SiC (P6_3mc): finding the strain along [0001] under uniaxial stress that gives the wanted maximum zone-centre phonon frequency without LO shift

Goal: a maximum zone-centre phonon frequency without LO shift of 1018.5 cm⁻¹ for SiC (P6_3mc), within 2.0 cm⁻¹, by adjusting the strain along [0001] under uniaxial stress. Calculations: Tersoff, LAMMPS. The only settings available for runs are -2.4, -1.6, -0.8 and 0 %.

At −1.6 % the result is 1003.8 cm⁻¹.
The result is too low. I made a second run at 0 % to find the direction, and it gives 973.8 cm⁻¹.
From a linear estimate over the last two runs, the target should be near −2.38 %. The nearest setting I can use is −2.4 %: 1018.0 cm⁻¹.
This lies within the tolerance, which ends the search after three runs.